The question for this part of the work was at what biaxial strain in the (11-20) plane the volume per atom of Zr3HfMo2N6 (P-3m1) comes to 11.764 Å³, within 0.010 Å³. We answered it with PET-MAD-S 1.6 calculations in UPET 0.3.1. Our runs are restricted to -1, -0.5, 0, +0.5 and +1 %, which means any answer must come from among these points.

The search opened with a run at 0 %, which gave 11.633 Å³.

Since stretching a crystal usually gives it more volume, and the value found so far was too low, the search shifted to +1 %, where the result was 11.768 Å³.

This lies within the tolerance, so the search ended here after two runs.

The runs suggest, by interpolation, that the precise value of 11.764 Å³ would be obtained at around +0.970 %.